## Number of layers and the ionisation energy of GaTe (P6_3/mmc)

This section records a search for the number of layers at which the ionisation energy of GaTe (P6_3/mmc) equals 5.30 eV to within 0.04 eV. All runs used PBE+D3(BJ) in VASP. Only the settings 1, 2, 3 and 4 layers are open to calculation here.

The first run, at 3 layers, gives 4.69 eV. Since the result is too low and one run cannot show the direction, I ran a second calculation at 2 layers. The result is 4.88 eV. Since the step went the right way but stopped short, I continued to 1 layer, which gives 5.32 eV. The result meets the target of 5.30 eV within the tolerance, so the search ends after three runs.

All runs are collected in the following table in the order in which they were carried out.

| layers | ionisation energy (eV) |
|---|---|
| 3 | 4.69 |
| 2 | 4.88 |
| 1 | 5.32 |